# Search among crystals that contain tantalum for a given maximum zone-centre phonon frequency without LO shift

This search looks for a maximum zone-centre phonon frequency without LO shift of 691.58 cm⁻¹, within 20.00 cm⁻¹, among 12 crystals that contain tantalum. Each candidate is calculated in turn, using PET-MAD-S 1.6 in UPET 0.3.1. Below is the bulk modulus for each candidate. These values come from earlier calculations.

| candidate | structure | bulk modulus (GPa) |
|---|---|---|
| Ta2Nb3N5 | P-6m2 | 279.78 |
| TiTaAl6 | P-6m2 | 107.36 |
| Ti3Ta3Al2C4 | P-3m1 | 160.46 |
| ZrTaNb4N6 | P3m1 | 244.19 |
| TiTa2Nb3N6 | P3m1 | 261.67 |
| Ta2VSi6 | C222 | 169.30 |
| TaP | WC type | 163.49 |
| Ti4TaW3C4 | Cm | 225.01 |
| TaWC | P3m1 | 291.55 |
| Ta2MoSi6 | C222 | 179.76 |
| TaRuWC | P-6m2 | 279.73 |
| ScTaP2 | P-3m1 | 128.74 |

Among crystals that contain tantalum, a higher bulk modulus mostly goes with a higher maximum zone-centre phonon frequency without LO shift. Earlier results show this, and the search uses it. Candidate 1 is TiTa2Nb3N6, with a result of 771.01 cm⁻¹. The result is above the target. Next is ZrTaNb4N6, whose bulk modulus is lower, at 244.19 GPa. It gives 679.22 cm⁻¹. This crystal is the match. The search took two runs.